# Which of the crystals that contain mercury has the wanted band gap?

Among 12 crystals that contain mercury, we look for one with a band gap of 0.86 eV, within 0.05 eV. We calculate candidates one by one with LDA in GPAW with local orbitals. Before these calculations, we relax the crystal structures with r2SCAN. We already know the mean atomic mass of every candidate, as the table shows.

```
candidate        structure  mean atomic mass (u)
Mg3HgTe4             P-43m                  98.0
MgHgTe2              P-4m2                 120.0
HgTe           zinc blende                 164.1
AgHgAsS3                Cc                  79.9
GaAgHg2Se3S             Cm                 106.0
MgZnCd2Hg2Te6           C2                 123.4
Cd5HgSeS5               Cm                  83.5
Mg2BeCd2HgS6            Pm                  56.3
Au2HgSnTe2S2          Fmm2                 129.1
AlHgSbS                R3m                  95.3
GaAgHg2SeS3             Cm                  94.2
Ag2HgSnTe2S2          Fmm2                 106.8
```

Earlier results for crystals that contain mercury show that those with a higher mean atomic mass mostly have a smaller band gap. We use this to guide the choice. First we calculate Cd5HgSeS5, which gives a band gap of 0.44 eV. That is too low, so we turn to a crystal with a lower mean atomic mass: Mg2BeCd2HgS6, with 56.3 u. It gives 1.39 eV. A straight line through the last two results puts the target at a mean atomic mass of about 71.5 u. Of the candidates left, AgHgAsS3 comes nearest (79.9 u), and it gives 1.14 eV. After three runs, we stop the search. The rule and the results point to a mean atomic mass between 79.9 u and 83.5 u, and no candidate we have not yet tried lies in that window. AgHgAsS3 comes closest, with 1.14 eV.